Picking one of the crystals that contain molybdenum by its bulk modulus

This page tracks a search through 9 crystals that contain molybdenum for a bulk modulus of 60 GPa within 1 GPa, with each candidate calculated separately in the unnamed plane-wave code at the r2SCAN+D3(BJ) level.

From previous calculations we already know the mean nearest-neighbour distance of each candidate. These values are listed here.

\begin{tabular}{lrr}
\hline
candidate & structure & mean nearest-neighbour distance (Å) \\
\hline
WMoO4 & Cm & 2.02 \\
WMoSe2S2 & P-6m2 & 2.47 \\
WMoTe2Se2 & P-6m2 & 2.63 \\
MoSe2 & P6\_3/mmc & 2.52 \\
WMoSe3S & Pmn2\_1 & 2.47 \\
Mo4TeS7 & P3m1 & 2.43 \\
WMoSe4 & P-6m2 & 2.53 \\
WMoSe2S2 & P3m1 & 2.45 \\
NbMo3S8 & Imm2 & 2.41 \\
\hline
\end{tabular}

The choice is guided by a pattern seen in earlier results for crystals that contain molybdenum: a larger mean nearest-neighbour distance mostly comes with a lower bulk modulus. A first calculation for WMoSe2S2 (P-6m2) gives a bulk modulus of 57 GPa. Below target. The next choice is Mo4TeS7, with a smaller mean nearest-neighbour distance of 2.43 Å. Its result is 57 GPa. Below target. A candidate with a smaller mean nearest-neighbour distance is taken: NbMo3S8, mean nearest-neighbour distance = 2.41 Å, giving 60 GPa. This crystal therefore fulfils the search, which ends after three runs.